Search over biaxial strain in the (100) plane for ScMnCo (Amm2). Goal: density 6.25 g/cm³ ± 0.02 g/cm³. Each run uses MACE-MPA-0 in MACE. Runs are available only at -2, -1, 0, +1 and +2 %.

The first run, at +2 %, gives 6.17 g/cm³. Stretching a crystal usually lowers its density. With the value too low, the next run uses 0 % and gives 6.33 g/cm³. The last two runs, joined by a straight line, put the target near +1.0 %. The run at +1 %, the closest setting available, gives 6.25 g/cm³. The target was 6.25 g/cm³. This result is within tolerance, and the search stops here.